### Searching among single layers for a target effective hole mass

The search covers 16 single layers, of which one with an effective hole mass of 1.896 mₑ, to within 0.100 mₑ, is required. Each candidate is calculated individually with PBE+D3(BJ) in VASP 6.6.1.

The table below lists the band gap of each candidate, taken from earlier calculations.

```
candidate    band gap (eV)
Zr2Hf2Se3S5          0.618
ScBiTe2S             0.872
ZrHf2Se2S4           0.801
ZnSnSe2              1.304
ZnGa2S4              1.259
AlInS3               1.368
SrH4O3               4.379
BiTeCl               1.846
CuTeBr               0.785
BaIBr                4.446
Si3As2O9             5.303
AlAgCl4              3.188
GaIn5Te2Se4          1.083
ZrHf3Se8             0.444
MgPb3I8              2.682
ScBi2SbTe6           1.051
```

Previous results for single layers indicate that the effective hole mass is mostly larger where the band gap is larger. This relation informs the selection. For ZrHf3Se8, the first candidate, the calculation yields 0.173 mₑ. This result is too low, so a crystal with a larger band gap is taken next: BiTeCl, with a band gap of 1.846 eV. It gives 0.441 mₑ. Since the value falls short of the target, the next candidate should have a larger band gap. The choice falls on AlAgCl4 (3.188 eV), which gives 2.268 mₑ. On a linear estimate, the target should be met at a band gap near 2.915 eV. MgPb3I8, with a band gap of 2.682 eV, is the nearest of the remaining crystals and gives 1.932 mₑ. This crystal thus satisfies the criterion, and the search ends here.